Matching a required effective electron mass within a set of crystals of three elements

Calculations with PBEsol in ABINIT 10.8.3 are used to find, among 10 crystals of three elements, one whose effective electron mass equals 1.42 mₑ within 0.02 mₑ. One candidate is calculated at a time.

Each candidate's band gap has already been calculated. The values are given in the table below.

```
candidate  structure  band gap (eV)
LiScO2      P4_12_12          4.310
Mg2TeSe       Pmn2_1          1.892
B3AsO6            C2          4.653
Sr2PbO4       I4/mmm          1.409
LuGa3O6           Cm          2.272
Ca3AsCl3       Pm-3m          1.668
YAl5N6        P4/mmm          0.462
Sc5AlN6           Cm          0.634
SrHfO3          Imma          4.050
Al2SbAs        P-4m2          0.617
```

For crystals of three elements, earlier results indicate that band gap and effective electron mass mostly rise together. Candidates with a larger band gap are therefore expected to have a larger effective electron mass. The first calculation, for SrHfO3, yields 0.57 mₑ. Too low, so the search moves to a larger band gap. B3AsO6, with 4.653 eV, gives 1.42 mₑ. With this result the target of 1.42 mₑ is met within the tolerance, and this crystal is therefore the answer.